The aim is to find the pressure at which the lattice parameter c of InAgSe2 (I-42d) reaches 11.7646 Å, within 0.0200 Å. This is determined by calculations with PBEsol in GPAW 26.7.0. The set of admissible settings is restricted to 0, 1.5, 3 and 6 GPa.

A first calculation is carried out at 0 GPa. It gives 11.8636 Å.

The present value is too high. As pressure usually shortens the lattice parameters, the appropriate next setting is 3 GPa. The calculation at this setting gives 11.6485 Å.

The straight line through the two latest results crosses the target at about 1.4 GPa. Accordingly, the next run is made at 1.5 GPa, the closest available setting. It gives 11.7524 Å.

The deviation from 11.7646 Å is within the tolerance. The search is therefore complete after three runs.